This memo reports a search among 8 crystals that contain oxygen for one with an entropy at 298 K of 16.61 J/(K·mol of atoms), to within 0.20 J/(K·mol of atoms). Candidates are calculated one after another with r2SCAN using VASP.

Below are the candidates with their mean nearest-neighbour distance, obtained in earlier calculations.

\begin{tabular}{lr}
\hline
candidate & mean nearest-neighbour distance (Å) \\
\hline
MgSO4 (Cmcm) & 1.5576 \\
ZrO2 (P2\_1/c) & 2.0891 \\
MgO (P4\_2/mnm) & 1.9486 \\
NbGaO4 (P2/c) & 1.9199 \\
Al2O3 (Cmc2\_1) & 1.7235 \\
SrAuO2 (P4/mmm) & 2.2646 \\
Si2SnPbO8 (Cmmm) & 1.8426 \\
HfO2 (P4\_2/nmc) & 2.0520 \\
\hline
\end{tabular}

Within crystals that contain oxygen, the mean nearest-neighbour distance and the entropy at 298 K have tended to rise together: those with a larger mean nearest-neighbour distance mostly have a higher entropy at 298 K. This informs the choice.

Run 1: Si2SnPbO8, with 15.02 J/(K·mol of atoms).

The value is below target. A larger mean nearest-neighbour distance should help, so NbGaO4 (mean nearest-neighbour distance 1.9199 Å) was run next and gives 16.52 J/(K·mol of atoms).

The crystal meets the requirement, so no further candidates are checked. Total: two runs.